**Searching films with (11-20) faces for a target electron affinity**

We are looking for a crystal among 14 films with (11-20) faces whose electron affinity is 3.928 eV, give or take 0.100 eV. Each candidate is calculated separately with PBE in CP2K. From earlier calculations we already know the band gap of every candidate. The values are collected here:

<table>
<tr><th>candidate</th><th>crystal structure</th><th>film</th><th>band gap (eV)</th></tr>
<tr><td>In2B2P3N(11-20)</td><td>–</td><td>7 Å, N at the surface</td><td>0.811</td></tr>
<tr><td>Y2ScAlN4(11-20)</td><td>R3m</td><td>6.6 Å</td><td>1.323</td></tr>
<tr><td>BaHgO2(11-20)</td><td>R-3m</td><td>4.2 Å</td><td>2.686</td></tr>
<tr><td>ZnAlInS4(11-20)</td><td>R3m</td><td>4.0 Å</td><td>1.621</td></tr>
<tr><td>Zn5Se2S3(11-20)</td><td>R3m</td><td>7.9 Å</td><td>2.251</td></tr>
<tr><td>ZnHgS2(11-20)</td><td>P3m1</td><td>3.9 Å</td><td>2.293</td></tr>
<tr><td>Zn2TeSe(11-20)</td><td>R3m</td><td>4.2 Å</td><td>2.527</td></tr>
<tr><td>GaSe(11-20)</td><td>NiAs type</td><td>7.7 Å</td><td>0.639</td></tr>
<tr><td>Al4InAs2P3(11-20)</td><td>R3m</td><td>6.0 Å</td><td>0.476</td></tr>
<tr><td>HgZnTe2(11-20)</td><td>P3m1</td><td>4.5 Å</td><td>2.022</td></tr>
<tr><td>BaCO3(11-20)</td><td>R3m</td><td>8.1 Å</td><td>3.814</td></tr>
<tr><td>Y2SO2(11-20)</td><td>P-3m1</td><td>5.7 Å</td><td>2.040</td></tr>
<tr><td>AlGa2In2P5(11-20)</td><td>R3m</td><td>6.0 Å</td><td>0.660</td></tr>
<tr><td>MgZnO2(11-20)</td><td>P3m1</td><td>9.9 Å</td><td>2.057</td></tr>
</table>

Earlier results for films with (11-20) faces show that those with a larger band gap mostly have a smaller electron affinity. We use this to guide the choice.

1. The first candidate is Al4InAs2P3(11-20), and its electron affinity comes out as 5.057 eV.
2. That is too high, so we move to a crystal with a larger band gap: ZnAlInS4(11-20), at 1.621 eV. It gives 4.133 eV.
3. A straight line through the last two results puts the target at a band gap of about 1.875 eV. Among the remaining candidates, HgZnTe2(11-20) comes nearest (2.022 eV), and it gives 3.462 eV.

After three runs, the search ends without a match. Going by the results so far and the rule we used to choose candidates, the crystal we want should have a band gap between 1.621 eV and 2.022 eV, but none of the untried candidates falls in that range. The closest result was the one for ZnAlInS4(11-20), at 4.133 eV.